For 11 crystals that contain arsenic, a density of 2.6 g/cm³ is sought, within 0.2 g/cm³. One candidate at a time is calculated, using PBEsol in VASP.

The candidates are listed below, with their known mean atomic mass.

```
candidate     structure  mean atomic mass (u)
Mg10GaAs           Amm2                 32.31
TaNbAs2O8            Pm                 45.97
Li6AsPO8            P23                 17.22
GaInAs2            Imma                 83.60
Zn3Al3AsP2S3         Cm                 42.51
SrCd2As2           R-3m                 92.46
HgAs2O6           P-31m                 49.60
V3AsP2             Cmcm                 48.28
Al5InAs6           P3m1                 58.27
Al6SbAs5             Cm                 54.86
In4As3P              Pc                 89.38
```

It has been found for crystals that contain arsenic that, where the mean atomic mass is higher, the density is mostly higher as well. This guides the search.

The first candidate is Zn3Al3AsP2S3. Its density comes out as 3.5 g/cm³. Too high a value is found. Next comes Mg10GaAs, whose mean atomic mass is lower, at 32.31 u. The result is 2.5 g/cm³. This is the crystal that was looked for, and the search ends.